**Locating a crystal of specified Young's modulus among crystals that contain niobium**

Among 10 crystals that contain niobium, one is sought whose Young's modulus lies within 10.00 GPa of 391.27 GPa. The Young's modulus is obtained candidate by candidate from PET-MAD-S 1.6 calculations in UPET 0.3.1. The formation energy of each candidate is known from earlier calculations and is listed below.

| candidate | structure | formation energy (eV/atom) |
|---|---|---|
| NbMoTe3 | P2_1/m | -0.33 |
| TaNb3AsP3 | Cm | -1.00 |
| Nb3CN2 | C2/m | -1.03 |
| Nb3N2 | R-3m | -1.01 |
| Y2Nb2SeSN4 | P3m1 | -1.60 |
| HfNbVN3 | I4mm | -1.43 |
| Nb2CuAg | P4mm | 0.16 |
| ZrTaNb4N6 | Cm | -1.42 |
| NbAl10W | P321 | -0.21 |
| Hf3NbN4 | C2/c | -1.76 |

In earlier results for crystals that contain niobium, those with a higher formation energy have mostly shown a lower Young's modulus. The search makes use of this.

1. The first candidate is ZrTaNb4N6, with a Young's modulus of 485.24 GPa.
2. The result exceeds the target. The next candidate is therefore TaNb3AsP3, whose formation energy is higher at -1.00 eV/atom, and it yields 244.31 GPa.
3. With the result below the target, Nb3CN2 follows, having a formation energy of -1.03 eV/atom, which is lower. Its result is 323.38 GPa.

The formation energy of the wanted crystal should lie between -1.42 eV/atom and -1.03 eV/atom, on the evidence of the results so far and the rule behind the search. No untried candidate is to be found there, so the search stopped after three runs. The nearest result was 323.38 GPa, for Nb3CN2.